Adjusting the share of Sc replaced by Lu to set the mean nearest-neighbour distance of ScS (rock salt)

To determine at which share of Sc replaced by Lu the mean nearest-neighbour distance of ScS (rock salt) comes to 2.662 Å (within 0.004 Å), we performed a series of PBE calculations with the unnamed plane-wave code. Runs can be carried out only at 0, 25, 50, 75 and 100 %, with no intermediate settings.

The search starts at 0 % with a result of 2.608 Å. With the first run placed at one end of the range of settings and its result too low, all remaining candidates lie on a single side. Among them, 50 % comes next, and it gives 2.655 Å. The value approaches the target but does not yet reach it. Going further, to 75 %, gives 2.675 Å. The target of 2.662 Å lies between the results for the neighbouring settings 50 % and 75 %, but neither result is within the tolerance. The closer of the two is 50 %, with 2.655 Å, and a straight line between the two results reaches the target at about 59 %.

For completeness, every run discussed in this section is collected in the following table in chronological order.

```
share replaced (%)  mean nearest-neighbour distance (Å)
0                                                 2.608
50                                                2.655
75                                                2.675
```